At which share of Al replaced by In does the density of AlN (rock salt) hit 8.5 g/cm³, within 0.2 g/cm³? We find out by running r2SCAN+D3(BJ) calculations in VASP. The choice is restricted to the settings we can actually run, which are 0, 25, 50, 75 and 100 %.

We start at 25 % and get 5.5 g/cm³.

This falls short of the target, but from one run the direction is unclear. A run at 0 % gives 4.2 g/cm³.

From the last two runs, a linear estimate lands at about 83 %. The closest setting we can use is 75 %. Result: 7.6 g/cm³.

The straight line through the two most recent runs hits the target around 95 %. At 100 %, the nearest available setting, we get 8.5 g/cm³.

Good enough: it is inside the tolerance band around 8.5 g/cm³, so no further runs are needed.